This search varies the biaxial strain in the (001) plane for GaInH6N2F6 (Cm). The target band gap is 4.693 eV, within 0.004 eV. Each run is a calculation with LDA in SIESTA. The structures used here come from a relaxation with r2SCAN. That step came first. The available settings are -2, -1, 0, +1 and +2 %. No other setting can be run.

First run at 0 %. Result: 4.661 eV. This is too low. The direction is not yet known, so a second run is made at +2 %. It gives 4.609 eV. A straight line through the last two runs reaches the target at about -1.2 %. The nearest available setting is -1 %. It gives 4.679 eV. The last two runs define a straight line. It meets the target near -1.6 %. The closest setting is -2 %, which gives 4.691 eV. This is close enough. The search stops.